The aim is to find the biaxial strain in the (100) plane at which Rb2S3 (Cmc2_1) has a strain normal to the plane of 0.714 % (tolerance 0.070 %). Calculations were run with PBE in Quantum ESPRESSO. The available settings are limited to -1, -0.5, +0.5 and +1 %.

Run 1 is at -0.5 % and gives 0.349 %. It is known that a crystal that is stretched in a plane usually gets thinner across it. As the value at this point was too low, -1 % was chosen next and returned 0.706 %. The value is accepted, being within the tolerance, and the search ends.